## Finding the strain along [0001] under uniaxial stress that gives AgPt (WC type) the wanted density

This section looks for the strain along [0001] under uniaxial stress that brings the density of AgPt (WC type) to 15.881 g/cm³ within 0.010 g/cm³. Each run is a PBEsol calculation in Quantum ESPRESSO. The settings we are able to run are 0, +0.75, +1.5 and +2.25 %, and no others.

We start at 0 % and get 16.071 g/cm³.

It helps to remember that stretching a crystal usually lowers its density. Our value is too high, so +1.5 % is the next setting on the right side, and it gives 15.947 g/cm³.

Fitting a straight line to the last two points gives about +2.30 %. The closest setting we can use is +2.25 %, with a result of 15.876 g/cm³.

That is close enough to 15.881 g/cm³, and the search ends after three runs.